# The formation energy of crystals of four elements and the choice of a suitable crystal

Among 12 crystals of four elements, one is sought whose formation energy equals −2.15 eV/atom within 0.10 eV/atom. The candidates are calculated one after the other with PBEsol in GPAW.

Earlier calculations give the following values of mean nearest-neighbour distance for the candidates.

```
candidate            mean nearest-neighbour distance (Å)
HfTi2TaO8 (Cmmm)                                    1.99
MnFeCoPt (P4mm)                                     2.50
Nb2Mo2P3C (P3m1)                                    2.38
ZrRuPb2O6 (Fm-3m)                                   2.14
HfTaSnC (P3m1)                                      2.38
HgPb3Te3Se (Amm2)                                   2.90
NaLaNb2O6 (P4/mmm)                                  2.15
BaCaAg2Si2 (Pmm2)                                   2.75
CuPtTeS (I-4m2)                                     2.48
NaLaZr2O6 (P4/mmm)                                  2.20
Cs4MnNi3F12 (R-3m)                                  2.23
Cs2SnPbBr6 (P4/mmm)                                 3.14
```

Among crystals of four elements, a larger mean nearest-neighbour distance has in earlier results mostly gone with a higher formation energy, and the search is guided accordingly.

1. Starting with NaLaNb2O6, the calculated formation energy is −2.80 eV/atom.
2. Since the value is too low, a candidate with a larger mean nearest-neighbour distance is chosen, namely Nb2Mo2P3C (2.38 Å). The calculation gives −0.69 eV/atom.
3. A straight line through the last two results puts the target at a mean nearest-neighbour distance of about 2.22 Å. Of the crystals left, Cs4MnNi3F12 comes nearest, with 2.23 Å. It gives −2.21 eV/atom.

This crystal is therefore the one sought, and the search ends.